# A target shear modulus among crystals that contain gallium

Among 9 crystals that contain gallium, we look for one with a shear modulus of 41.54 GPa, to within 4.00 GPa. Candidates are calculated one after another with MACE-MPA-0+D3(BJ) in MACE.

Earlier calculations give the formation energy for each candidate, as listed below.

```
candidate            formation energy (eV/atom)
GaInAs2 (P3m1)                            -0.22
Ga5AsP4 (R3m)                             -0.39
YSc3GaN5 (R3m)                            -1.64
Sc8Al2GaInN12 (P-1)                       -1.61
Ga2SeS (P3m1)                             -0.66
YGaInN3 (Cm)                              -0.72
GaInO3 (R3c)                              -1.92
Al3GaSbAs3 (R3m)                          -0.30
MgScGaO4 (Imma)                           -2.91
```

Among crystals that contain gallium, a higher formation energy has mostly gone with a lower shear modulus in earlier results. The search uses this as a guide.

The first candidate is Al3GaSbAs3. Its shear modulus comes out at 31.24 GPa. Too low. Next is a crystal with a lower formation energy, namely Ga5AsP4 (-0.39 eV/atom), which gives 40.40 GPa. This is the crystal that was looked for. The search took two runs.